Calculations with PBE in GPAW were run to find the thickness of a film with (11-20) faces that brings the mean nearest-neighbour distance of TaCu (R-3m) to 2.6419 Å, within 0.0020 Å. For this search, the permitted settings are 5.6, 7, 8.4 and 9.8 Å and no others.

The first run, at 5.6 Å, gives 2.5916 Å.

Because the opening run already used the outermost setting and came out too low, the search could move in one direction only. The next run used 7 Å, with the result 2.6226 Å.

Right direction, not far enough. Going further, to 9.8 Å, gives 2.6406 Å.

Since the result falls within the tolerance of the target, the search ends.